## Which of the crystals of two elements has the longitudinal speed of sound we are after?

The task is to find, among 13 crystals of two elements, a crystal whose longitudinal speed of sound is 5.86 km/s within 0.10 km/s. We use LDA in SIESTA and calculate one candidate after the other.

We start from the volume per atom of each candidate, which earlier calculations provide. The values are collected below.

```
candidate	volume per atom (Å³)
SiSn (P3m1)	26.535
Si7Pb (I-42m)	21.772
NiRu (P4/mmm)	11.633
CdSe (rock salt)	21.945
NbZn3 (Cu3Au type)	13.900
TaW (CsCl type)	16.183
Ta3W5 (Pmmm)	15.978
ZnO (rock salt)	9.379
MgTe (wurtzite)	32.920
GeSn (rock salt)	23.188
Li3In (Fm-3m)	16.838
InTe (NiAs type)	29.262
AlRh (CsCl type)	12.874
```

Earlier results for crystals of two elements show that those with a larger volume per atom mostly have a lower longitudinal speed of sound. We use this to guide the choice.

We start with Li3In. Its longitudinal speed of sound is 4.21 km/s.

The value is too low, so we choose ZnO, which has a smaller volume per atom of 9.379 Å³. The calculation gives 6.95 km/s.

The last two results, joined by a straight line, point to a volume per atom of about 12.346 Å³. Among those left, AlRh is closest at 12.874 Å³. It gives 6.58 km/s.

We need a lower result, which points to a larger volume per atom. TaW, with 16.183 Å³, gives 4.64 km/s.

A straight line through the last two results puts the target at a volume per atom of about 14.102 Å³. Of the remaining candidates, NbZn3 (13.900 Å³) comes nearest, and it gives 5.80 km/s.

This is within the tolerance, so this crystal is the one we were looking for.